# Finding a wanted density of states near the Fermi level among crystals that contain niobium

Which of 10 crystals that contain niobium has a density of states near the Fermi level of 0.51 states/eV per atom, within 0.02 states/eV per atom? The density of states near the Fermi level is calculated one candidate at a time with PBEsol in FLEUR. All structures had first been relaxed using PBE. The candidates and their known mean atomic mass are listed here.

```
candidate	structure	mean atomic mass (u)
HfNbCo4Si4	Cmmm	61.9
YNb	Cm	90.9
NbAu	P4/mmm	144.9
Nb2VN3	P-6m2	46.5
NbSiC2	R3m	36.3
NbAl6Mo	P-6m2	43.8
NbWMo6	Pmmm	106.6
NbCrSi	P-62m	57.7
Ti3NbN4	P4/mmm	36.6
TaNb4C5	R-3m	61.3
```

Earlier data on crystals that contain niobium show a trend. A higher mean atomic mass mostly comes with a higher density of states near the Fermi level.

Nb2VN3 is calculated first. The density of states near the Fermi level is 0.15 states/eV per atom. This is too low. A crystal with a higher mean atomic mass is next: YNb, with 90.9 u. It gives 1.35 states/eV per atom. A linear estimate from the last two results gives a mean atomic mass of about 59.8 u. The closest remaining candidate is TaNb4C5 (61.3 u), which gives 0.38 states/eV per atom. The linear estimate for the mean atomic mass is about 65.3 u. HfNbCo4Si4 comes closest among the remaining candidates, at 61.9 u. Result: 0.50 states/eV per atom. This is the crystal sought. The search ends after four runs.